### The share of O replaced by N at which Zr3TiO8 (P-43m) reaches a target lattice parameter a

At which share of O replaced by N does the lattice parameter a of Zr3TiO8 (P-43m) come to 5.117 Å, within 0.001 Å? I answered this with calculations using PET-OMat-S in UPET. Only 0, 3.12, 6.25 and 12.5 % can be used as settings.

Starting at 6.25 %, I obtain 5.124 Å. The value is too high. Since one run alone does not indicate the direction, I tried 0 % next and obtained 5.113 Å. Drawing a straight line through the two most recent results puts the target at roughly 2.3 %. The nearest setting I can use is 3.12 %. It gives 5.119 Å. The neighbouring settings 0 % and 3.12 % give results on either side of the target of 5.117 Å, and no setting between them is available. Neither result lies within the tolerance. The closest is 3.12 %, with 5.119 Å, and a straight line through both results meets the target near 2.1 %.